Which pressure gives Cu2WSe2S2 (Fmm2) a lattice parameter b of 7.73 Å, to within 0.01 Å? This is determined by calculations with PBE+D3(BJ) in VASP. Runs are possible at 0, 2, 4 and 6 GPa only.

Run 1, at 0 GPa: 7.81 Å.

Value too high. The correction follows from the fact that pressure usually shortens the lattice parameters, so 2 GPa is run next and gives 7.73 Å. That meets the target of 7.73 Å. Search complete.